## Search over pressure for a wanted change in volume per atom of SiC (R3m)

At which pressure would the change in volume per atom of SiC (R3m) come to -2.4 %, within 0.1 %? This was determined by r2SCAN calculations in VASP. The set of settings at which runs could be made was restricted to 2, 4, 6 and 8 GPa.

Starting at 4 GPa, the calculated value was -1.7 %. Being too high, the first result alone did not indicate which way to move. A second run at 8 GPa gave -3.2 %. Following a straight line through the last two points, the target was expected at about 5.9 GPa. The next run, at 6 GPa, gave -2.5 %. This value was accepted as within the tolerance, which ended the search.